For Sb2Te2Se (single layer), we search for the biaxial strain in its plane that gives an electron affinity of 4.55 eV within 0.01 eV. The calculations use PBE in VASP 6.6.1. Only the settings -0.5, 0, +0.5 and +1 % are open to calculation.

At 0 %, the first run yields 4.39 eV. Since the result is too low and one run does not fix the direction, a second run follows at +0.5 %. It gives 4.47 eV.

A linear estimate from the last two runs places the target near +1.00 %. We run at +1 %, the closest setting available, and obtain 4.55 eV. This is close enough to the target of 4.55 eV, which ends the search after three runs.